It is to be determined at which pressure the Poisson's ratio of ScAl3 (Cu3Au type) is 0.2148, with a tolerance of 0.0020. PBEsol calculations in VASP 6.6.1 are used for this. Runs are possible at 0, 5, 10, 15 and 20 GPa and at no other settings.

A first run was made at 0 GPa, giving 0.1843. Since the first run, at an extreme setting, gave a value that was too low, the settings on one side only are left. The next run is made with 5 GPa, giving 0.1945. A linear estimate from the last two runs places the target near 15.0 GPa. The closest available setting is 15 GPa, where 0.2093 was obtained. A straight line through the last two runs reaches the target at about 18.7 GPa. The nearest available setting, 20 GPa, was run next and gave 0.2153. This agrees with the target of 0.2148 within the tolerance. The search is therefore completed, after four runs.